The aim here is to find the biaxial strain in the (001) plane at which Pb2SeS (P4/nmm) has a strain normal to the plane of -0.137 %, within 0.030 %, using r2SCAN calculations in GPAW 26.7.0. The workflow supports runs at the following settings only: -1.5, -0.75, +0.75 and +1.5 %.

We start at -1.5 %, which gives 0.315 %. At this point the result is too high. It is known that a crystal that is stretched in a plane usually gets thinner across it, so the search moves to -0.75 %, obtaining 0.146 %. The last two runs, joined by a straight line, point to about +0.51 %. Running at the nearest available setting, +0.75 %, gives -0.152 %. As this falls within the tolerance, the search is complete after three runs.